The study seeks the share of O replaced by N at which HfGeO4 (Cmmm) has a gap between filled and empty levels of −0.033 eV, within 0.080 eV. We run PBE in VASP 6.6.1 to find it. Runs are available at 0, 3.12, 6.25 and 12.5 % and at no other setting.

We start at 0 % and obtain 1.505 eV. The opening run at the edge of the range returns a value above the target. That leaves settings on one side only, and 3.12 % comes next, with a result of 0.667 eV. From the last two runs, a linear estimate puts the target at about 5.7 %. The run at 6.25 %, the nearest available setting, returns 0.613 eV. The step helps but not enough. A run further on, at 12.5 %, returns 0.000 eV. With this the search reaches −0.033 eV within the tolerance and stops.